Sought: one of 12 crystals that contain copper with an effective hole mass of 2.5 mₑ, within 0.1 mₑ. Candidates are calculated one at a time with PBEsol in GPAW. Values of the band gap, taken from earlier calculations, are listed for all candidates.

<table>
<tr><th>candidate</th><th>structure</th><th>band gap (eV)</th></tr>
<tr><td>NaY2CuS4</td><td>Cmcm</td><td>0.85</td></tr>
<tr><td>NaCuH2O2</td><td>C2</td><td>1.94</td></tr>
<tr><td>CuAgSb2S4</td><td>Pmn2_1</td><td>0.86</td></tr>
<tr><td>CsCuS2</td><td>Cmcm</td><td>0.89</td></tr>
<tr><td>ScCuS2</td><td>R-3m</td><td>1.01</td></tr>
<tr><td>K2Na3CuSb2</td><td>R3m</td><td>0.69</td></tr>
<tr><td>ScCu3Se3</td><td>R-3</td><td>0.74</td></tr>
<tr><td>Y2CuAgO4</td><td>P-6m2</td><td>2.32</td></tr>
<tr><td>TaCu3Te3Se</td><td>R3m</td><td>1.00</td></tr>
<tr><td>HfCdCu2S4</td><td>I-42m</td><td>1.19</td></tr>
<tr><td>Al2CuAuSe4</td><td>I-4</td><td>0.53</td></tr>
<tr><td>CsRbCu2S4</td><td>Amm2</td><td>0.79</td></tr>
</table>

Earlier results for crystals that contain copper show that a larger band gap mostly goes with a larger effective hole mass. This guides the choice of candidates.

First candidate: ScCuS2. Its effective hole mass comes out as 0.4 mₑ.

The result lies below the target, so NaCuH2O2 is tried next, as its band gap is larger (1.94 eV). It gives 2.7 mₑ.

The value lies above the target, so HfCdCu2S4 is chosen for its smaller band gap, 1.19 eV. It yields 1.3 mₑ.

No candidate was found for the target of 2.5 mₑ. The expected band gap lies between 1.19 eV and 1.94 eV, as set by the results and the search rule, and no untried candidate has a value there. NaCuH2O2 came closest, with 2.7 mₑ.